For 13 crystals of space group P-6m2, the task is to find one whose volume per atom equals 11.595 Å³ within 1.000 Å³, by calculating the volume per atom of single candidates in GPAW 26.7.0 with PBEsol+D3(BJ). The candidates and their previously known mean atomic masses are as follows.

```
candidate,mean atomic mass (u)
GaSe,74.3
SiSn,73.4
Ag2AuBi,155.4
Ag2AuSn,132.9
AlBN2,16.5
CsBa2PI2,115.4
CsBa2PCl2,84.9
CsBa2PBr2,99.7
MgZnSe2,61.9
B4PN3,14.5
ZnSnN2,53.0
Al2SeS,41.2
GaInS2,62.2
```

The choice of candidates is guided by earlier results for crystals of space group P-6m2, in which a higher mean atomic mass mostly goes with a larger volume per atom.

Starting with ZnSnN2, a value of 14.131 Å³ was obtained. To bring the value down, the search moved to a lower mean atomic mass: Al2SeS, with 41.2 u, gave 21.906 Å³. Contrary to expectation, Al2SeS gave a result further from the target, so the mean atomic mass cannot serve as the sole guide. Further candidates are considered. As the last result is too high, B4PN3, with a lower mean atomic mass (14.5 u), was calculated next and gave 10.182 Å³. A straight line through the last two results put the target at a mean atomic mass of about 17.7 u. Of the remaining candidates, AlBN2 came nearest (16.5 u) and gave 11.660 Å³. The value falls within the tolerance, so the search was stopped at this crystal.